### Tuning the density of La3Sc (Imm2) by strain along [010] under uniaxial stress

For La3Sc (Imm2), the density should reach 5.33 g/cm³, give or take 0.01 g/cm³. The setting varied is the strain along [010] under uniaxial stress, and each run uses BLYP in SIESTA. Runs are available only at the following settings: -2.4, -1.2, 0, +1.2 and +2.4 %.

The search starts at 0 %, which gives 5.31 g/cm³. Going to -2.4 % is the natural next step, because the value is too low and stretching a crystal usually lowers its density. The run at -2.4 % gives 5.36 g/cm³. A straight line through the last two runs reaches the target at about -1.0 %. The nearest available setting is -1.2 %, which gives 5.34 g/cm³. This result is close enough to the target of 5.33 g/cm³, and the search stops after three runs.